We want to find, among 11 crystals that contain antimony, a crystal whose effective hole mass is 0.273 mₑ, allowing 0.007 mₑ. The effective hole mass is calculated for one candidate after another with LDA in CP2K 2026.2. The table below gives the minimum direct gap of the candidates, as found in earlier calculations.

```
candidate,minimum direct gap (eV)
B2SbAs (R3m),1.70
Al3Sb2As (P3m1),0.55
Al4Sb3As (R3m),0.52
Al5GaSb2P4 (Cm),0.66
Sc3SbTe3Se3 (Pm),0.84
PbSb2O6 (P-31m),2.02
Sb2Se3 (Pnma),0.73
Al2InSbP2 (I-4m2),0.92
GaAlSb2 (Cm),0.44
Al4SbAs3 (P3m1),0.68
Al4Sb3As (P3m1),0.38
```

In earlier results for crystals that contain antimony, the minimum direct gap and the effective hole mass mostly rise together: a larger minimum direct gap tends to come with a larger effective hole mass. This informs which candidate we take.

1. The first candidate is Sb2Se3, and its effective hole mass comes out as 0.363 mₑ.
2. That is too high, so we turn to a crystal with a smaller minimum direct gap: Al4Sb3As (P3m1), whose minimum direct gap is 0.38 eV. It gives 0.231 mₑ.
3. If we draw a straight line through the last two results, the target falls at a minimum direct gap of roughly 0.49 eV. The closest candidate left is Al4Sb3As (R3m), at 0.52 eV, which yields 0.218 mₑ.
4. With Al4Sb3As (R3m), the value went the wrong way despite the rule of thumb. Evidently the minimum direct gap is not the only factor, and the search goes on. Since the value is too low, we pick a candidate with a larger minimum direct gap. That is Al4SbAs3, at 0.68 eV, which yields 0.269 mₑ.

So this is the crystal in question, and no further candidates need to be checked.